At which strain along [0001] under uniaxial stress does the maximum atomic spin moment of LuFeO3 (P6_3cm) come to 3.35 μB, within 0.01 μB? Runs with PBE in Quantum ESPRESSO 7.5 were made to find out. Runs were possible only at the following settings: -2.4, -1.6, -0.8 and 0 %.

The first run, at 0 %, gave 3.40 μB.

After the first run at an extreme setting gave a value that was too high, the search was limited to settings on one side. The result for −0.8 % was 3.36 μB. The result fell within the tolerance, and no further runs were needed.